Suppose we need the product of resistivity and mean free path of LaH2 (fluorite) to be 16.0 ×10⁻¹⁶ Ω m², to within 0.1 ×10⁻¹⁶ Ω m². At which pressure does that happen? Calculations with LDA in VASP can tell us. For this question, the allowed settings are 0, 2.5, 5 and 10 GPa. A run at any other setting is not possible.

As a first run, we take 0 GPa. This gives 16.5 ×10⁻¹⁶ Ω m². At this point the search has one direction open: the first run used an end setting and its value was too high. So 2.5 GPa is next, and it gives 16.1 ×10⁻¹⁶ Ω m². We are now within the tolerance, which ends the search after two runs.